Target: a minimum optical phonon frequency of 65.0 cm⁻¹ for Mg2PCl (R3m), within 0.8 cm⁻¹, reached by adjusting the biaxial strain in the (0001) plane. Method: PBE, in GPAW 26.7.0. We can perform runs at -2.4, -1.2, 0, +1.2 and +2.4 %, but at no other settings.

A first calculation at 0 % returns 68.8 cm⁻¹. The value is too high so far. To learn how it responds, the next run is at -2.4 %, giving 59.1 cm⁻¹. From the last two results a linear estimate of -0.9 % follows. The nearest available setting to this is -1.2 %, which gives 64.6 cm⁻¹. With this the target of 65.0 cm⁻¹ is met within the tolerance, and the search is complete.

To close the protocol, the runs are listed below in the same order in which they were made.

| strain (%) | min. optical phonon at Γ (cm⁻¹) |
|---|---|
| 0 | 68.8 |
| -2.4 | 59.1 |
| -1.2 | 64.6 |